A value of the thickness of a film with (001) faces is sought for which NiSi (P2_13) has a surface energy of 0.838 J/m², within 0.006 J/m². The surface energy is calculated with PBE using VASP. Only the settings 4.5, 6.8, 9 and 11.3 Å can be used for runs.

The search is begun at 4.5 Å, where 0.937 J/m² is found. The first run was made at an extreme of the available settings, and the value obtained was too high. Only the settings on one side therefore remain, and 6.8 Å is taken next. It gives 0.875 J/m². The direction is correct, but a larger step is needed. At 9 Å, a value of 0.841 J/m² is found. With 0.841 J/m² at 9 Å, the result lies within the tolerance, and the search ends after three runs.